## Selecting from crystals of four elements by density

The aim is to find, among 12 crystals of four elements, one with a density of 6.6 g/cm³ (tolerance 0.2 g/cm³). Candidates are calculated one by one using r2SCAN in VASP 6.6.1. Each candidate's mean atomic mass, known in advance, is as follows.

```
candidate          mean atomic mass (u)
HfNbSiGe (P2_1/m)                    93
Al3Ga2InP6 (P31m)                    43
ZrTaV2Si4 (Pmm2)                     61
AgAuPd4Sn4 (Pm)                     121
Mg2ZrSiO6 (R3)                       26
LiSiBO4 (I-4)                        16
Zn2CdSeS2 (I-4m2)                    64
Li3In2CoO6 (C2/m)                    34
ZnCdW2Se8 (P2)                       98
ScTaPb2O6 (C2/m)                     74
NbSi3Ge3C (R3m)                      51
La2Pt2SiGe (Imm2)                   128
```

For crystals of four elements, earlier results link a higher mean atomic mass to a higher density in most cases, so candidates were chosen with this in mind. The first candidate is Mg2ZrSiO6, with a density of 4.4 g/cm³. The value is below the target, so ZrTaV2Si4 is chosen for its higher mean atomic mass of 61 u. Its result is 6.7 g/cm³. The result lies within the tolerance, which makes this the crystal being looked for.